Among 14 films with (001) faces, we searched for one with an ionisation energy of 5.545 eV, within 0.100 eV, calculating the ionisation energy with PBE in VASP 6.6.1 for one candidate at a time. The mean nearest-neighbour distance of each candidate, known from earlier calculations, is listed below.

| candidate | crystal structure | film | mean nearest-neighbour distance (Å) |
|---|---|---|---|
| BaAg2SnSe4(001) | I222 | 4.3 Å | 2.648 |
| CsTl2Cl3(001) | – | 11 Å, Tl at the surface | 3.268 |
| PdAs2(001) | Pa-3 | 6.1 Å | 2.428 |
| AlPO4(001) | P2_1 | 4.5 Å | 1.577 |
| MgF2(001) | rutile | 4.6 Å | 1.908 |
| GeO2(001) | P4_2/mnm | 5.8 Å | 1.819 |
| SnO2(001) | Pbcn | 7.9 Å | 2.042 |
| TiO2(001) | I4_1/amd | 4.9 Å | 1.936 |
| YN(001) | rock salt | 22.1 Å | 2.407 |
| MgC2(001) | I4/mmm | 5.6 Å | 1.576 |
| La2SO6(001) | C2/c | 8.1 Å | 1.841 |
| ZrO2(001) | I4_1/amd | 5.4 Å | 2.084 |
| NaBiSe2(001) | Fd-3m | 6.0 Å | 2.811 |
| RhO2(001) | rutile | 6.2 Å | 1.897 |

Among films with (001) faces, a larger mean nearest-neighbour distance had mostly gone with a lower ionisation energy in earlier results, and this was used to select the next candidate.

First, 7.248 eV was obtained for SnO2(001). Since the value exceeded the target, the next candidate was chosen with a larger mean nearest-neighbour distance. The calculation for BaAg2SnSe4(001) (2.648 Å) yielded 5.563 eV. The target was met by BaAg2SnSe4(001), at 5.563 eV, after two runs.